Here the target is a longitudinal speed of sound of 3.5 km/s, within 0.1 km/s. There are 11 crystals that contain sulfur to choose from. We work through them one at a time with Stillinger-Weber in LAMMPS.

For each candidate we already have the mean atomic mass:

<table>
<tr><th>candidate</th><th>structure</th><th>mean atomic mass (u)</th></tr>
<tr><td>Zn6Cd2SeS7</td><td>Cm</td><td>57.53</td></tr>
<tr><td>Hg5Se4S</td><td>I-4m2</td><td>135.09</td></tr>
<tr><td>ZnCd2HgSe2S2</td><td>Pm</td><td>89.11</td></tr>
<tr><td>ZnHg3Te2S2</td><td>Cm</td><td>123.31</td></tr>
<tr><td>Hg2SeS</td><td>Pmc2_1</td><td>128.05</td></tr>
<tr><td>Hg4TeSeS2</td><td>Amm2</td><td>134.13</td></tr>
<tr><td>Zn3CdHg2S6</td><td>Cm</td><td>75.17</td></tr>
<tr><td>ZnHg3SeS3</td><td>Pm</td><td>105.29</td></tr>
<tr><td>Cd3Se2S</td><td>I-4m2</td><td>87.87</td></tr>
<tr><td>CdHg3Te2S2</td><td>Cmm2</td><td>129.19</td></tr>
<tr><td>Hg6SeS5</td><td>P3m1</td><td>120.23</td></tr>
</table>

Among crystals that contain sulfur, a higher mean atomic mass mostly goes with a lower longitudinal speed of sound. We use this to choose the next candidate.

First up is Hg4TeSeS2, with a result of 3.2 km/s. The result is below the target. We move to ZnHg3Te2S2, with a lower mean atomic mass of 123.31 u. Its result is 3.4 km/s. This crystal meets the target of 3.5 km/s. The search is complete.